This example searches among 12 films that contain silver. The goal is an ionisation energy of 4.28 eV, within 0.08 eV. Each run calculates one candidate with PBE in Quantum ESPRESSO.

We already know the band gap of every candidate from earlier calculations. The values are as follows.

```
candidate	crystal structure	film	band gap (eV)
TlAgTe(010)	Pnma	4.9 Å	0.5
Cd2AgAuSb2(11-20)	R3m	4.7 Å	1.2
AgReO4(001)	I4_1/a	14.5 Å	2.4
AgBiO2(110)	Pmc2_1	3.5 Å	1.8
Na2Ag2TeO(100)	Cmm2	8.2 Å	1.5
Na3Ag2Cl5(11-20)	R-3m	8.1 Å	2.7
Ba2AgSb(110)	Heusler	11.8 Å	0.2
Cu3AgO2(0001)	R-3m	12.3 Å	0.8
AlAgTeSe(010)	Cc	8.8 Å	1.6
AlGaAg2O4(11-20)	P-3m1	4.5 Å	1.2
AlAgO2(11-20)	R-3m	4.4 Å	1.5
Ag2Te(010)	P2_1/c	4.5 Å	0.4
```

To choose, we look at earlier results for films that contain silver. There, a higher ionisation energy mostly goes with a larger band gap.

For Cu3AgO2(0001), the first candidate, we get 5.31 eV. We are too high. A crystal with a smaller band gap should help. Ag2Te(010) has 0.4 eV and gives 4.28 eV. The search ends here, since this crystal is the one we looked for.